Finding the strain along [11-20] under uniaxial stress that gives Rh (hcp) the wanted mean nearest-neighbour distance

Task: find the strain along [11-20] under uniaxial stress at which the mean nearest-neighbour distance of Rh (hcp) reaches 2.6717 Å, within 0.0003 Å. We answer this with PBEsol calculations in CP2K. Pick the setting from this list: 0, +0.8, +1.6 and +2.4 %. Other values cannot be run.

The first run is at 0 %. It gives 2.6723 Å. The first setting was at the edge of the range. Its result is too high. The remaining settings all lie on one side of it. Next comes +1.6 %, which gives 2.6670 Å.

The results at 0 % and +1.6 % bracket the target. Next we run at +0.8 %, between the two. It gives 2.6707 Å. The search ends without a match. The results for 0 % and +0.8 % enclose 2.6717 Å, but both miss the tolerance. We report 0 %, which gives 2.6723 Å. A straight line between the two points gives roughly +0.30 %.